# Search among crystals of four elements for a target effective electron mass

Our aim was to identify, among 12 crystals of four elements, a crystal with an effective electron mass of 0.204 mₑ to within 0.020 mₑ. Each candidate's effective electron mass was calculated in turn with PBE in VASP 6.6.1. The minimum direct gap of each candidate is known from earlier calculations and is listed in the table below.

```
candidate    structure  minimum direct gap (eV)
BeCd3SeS3         P3m1                      1.0
Zr2HfGeS8         C222                      0.6
HfTa2ZnO8           P2                      3.9
ScNbSn2O6         Amm2                      2.5
SrZr2PbO6         I4mm                      3.5
KNaMg2As2         P4mm                      0.9
SrCaSn2O6         Pmm2                      1.9
Al8GaInSb10         Cm                      0.7
Al2GaIn2N5         R3m                      0.7
Rb2CdSe2O6        R-3m                      3.6
BaCaHf2O6         P4mm                      3.8
ScAlIn2N4        P-42m                      1.5
```

Earlier results for crystals of four elements show that those with a larger minimum direct gap mostly also have a larger effective electron mass, and this was used to guide the choice of candidates.

1. A first calculation, for Al2GaIn2N5, yielded an effective electron mass of 0.122 mₑ.
2. As that fell short of the target, BeCd3SeS3 followed, a crystal with a larger minimum direct gap (1.0 eV), and it gave 0.144 mₑ.
3. A straight line through the last two results puts the target at a minimum direct gap of about 1.8 eV. Of the remaining candidates, SrCaSn2O6 comes nearest with 1.9 eV, and it gave 0.197 mₑ.

This is the crystal that was sought, so the search ended here after three runs.